### Matching a target band gap within crystals of space group C2/m

We screened 9 crystals of space group C2/m for a band gap of 3.19 eV, within 0.09 eV, by calculating one candidate at a time with HSE06@PBE in GPAW 26.7.0. The crystal structures had been relaxed with rev-vdW-DF2 before these calculations.

For all candidates, the mean atomic mass was available beforehand and is listed below.

| candidate | mean atomic mass (u) |
|---|---|
| GaTlBr2Cl2 | 84.14 |
| CdSnI2Br2 | 107.45 |
| GaI | 98.31 |
| CdSnCl4 | 62.15 |
| CdSnI4 | 123.12 |
| MgGeO2 | 32.23 |
| Sn2OF2 | 58.28 |
| Pb2TeSe | 155.24 |
| CdSnBr4 | 91.79 |

For crystals of space group C2/m, earlier results indicated that the band gap was mostly smaller when the mean atomic mass was higher. The choice of candidates followed this trend.

We began with CdSnBr4, which gave 3.00 eV. The result fell short of the target, so a candidate with a lower mean atomic mass was calculated next. For GaTlBr2Cl2, with 84.14 u, the result was 3.01 eV. To raise the result, we selected Sn2OF2, whose mean atomic mass of 58.28 u was lower, and obtained 3.23 eV. The search among crystals ended here, as this candidate matched the target within the tolerance.